For GeSiC2 (P-4m2), the strain along [001] under uniaxial stress is varied until the band gap is within 0.006 eV of 1.404 eV. The runs use vdW-DF-cx in VASP. The available settings are limited to -1, -0.5, 0, +0.5 and +1 %.

The first run, at 0 %, gives 1.436 eV. Since the result is too high and the direction of change is unknown from one point, a run at −0.5 % is added. It yields 1.469 eV.

A straight line through the last two runs reaches the target at about +0.48 %. The nearest available setting is +0.5 %, which gives 1.404 eV. With this result the target of 1.404 eV is met within the tolerance, after three runs in total.